Which pressure gives Ti (P6/mmm) a lattice parameter a of 4.4761 Å, within 0.0070 Å? We answer this with r2SCAN calculations in the unnamed plane-wave code. Runs are available at 0, 4, 8 and 12 GPa and at no other setting, so the answer must be one of these.

A first calculation at 0 GPa gives 4.5683 Å.

So far the result is too high. We know that pressure usually shortens the lattice parameters. This points us to 8 GPa, and the run there gives 4.4723 Å.

This is within the tolerance, so the search stops here.

For exactly 4.4761 Å, interpolation between the runs suggests about 7.68 GPa.